**Screening crystals that contain lead for a target minimum optical phonon frequency**

You want to know which of 10 crystals that contain lead comes to a minimum optical phonon frequency of 18.68 cm⁻¹, give or take 0.70 cm⁻¹. I work through them one at a time with PBE+D3(BJ) in VASP.

Here is the volume per atom for each candidate, as known from earlier calculations.

```
candidate         volume per atom (Å³)
SnPbP2 (P3m1)                   30.244
SiPbSb2 (R3m)                   34.792
SnPbSb2 (R3m)                   40.058
SnPbAs2 (R3m)                   33.720
SnPbP2 (R3m)                    30.499
MnPbI2Cl2 (P2/m)                31.510
SiPbS4 (P-4m2)                  23.325
CdPbTe2 (R3m)                   37.577
PtPbS4 (P-3m1)                  20.129
PbF4 (I4/mmm)                   15.372
```

For crystals that contain lead, earlier results show the minimum optical phonon frequency mostly falling as the volume per atom rises. I use this to pick the next candidate.

First comes SnPbAs2. Its minimum optical phonon frequency is 29.72 cm⁻¹. Too high, so I move to a larger volume per atom. SiPbSb2 has 34.792 Å³ and comes out at 21.93 cm⁻¹. Since the result lies above the target, I pick CdPbTe2, whose volume per atom is larger at 37.577 Å³. It gives 19.04 cm⁻¹. This lies within the tolerance, so the search ends with this crystal after three runs.